**Pressure and the lattice parameter c of Ti2TaPdSi4 (Pmmm)**

We search for the pressure that brings the lattice parameter c of Ti2TaPdSi4 (Pmmm) to 7.12 Å within 0.01 Å, using PBEsol in VASP. The available runs cover 0, 5, 10 and 20 GPa and no settings in between.

The first run, at 0 GPa, gives 7.22 Å. The current result is too high, and pressure usually shortens the lattice parameters. The search therefore tries 10 GPa next and obtains 7.16 Å. A linear estimate from the last two results points to roughly 16.7 GPa, so the next run goes to 20 GPa, the closest available setting, and returns 7.10 Å. The search ends without a match. Settings 10 GPa and 20 GPa are neighbours and bracket the target of 7.12 Å, yet both results fall outside the tolerance. Setting 20 GPa comes closest with 7.10 Å. Linear interpolation between the two places the target at about 16.7 GPa.